# How I found the pressure for a chosen density in CeTl3F6 (Fm-3m)

I wanted to find the pressure at which CeTl3F6 (Fm-3m) has a density of 6.065 g/cm³, give or take 0.020 g/cm³, and used SevenNet-l3i5 in SevenNet 0.13.0 to get there. I can only run the calculations at 0, 0.5, 1, 1.5 and 2 GPa, so the answer has to come from one of those settings.

My first run was at 2 GPa, which gives 6.409 g/cm³. The result so far is too high, and pressure raises the density. That points to 1.5 GPa, and the run there gave 6.332 g/cm³. A straight line through the last two runs reaches the target at about −0.23 GPa. The nearest setting I can use is 0 GPa, which gives 6.071 g/cm³. That falls inside the tolerance, and the search took three runs in total.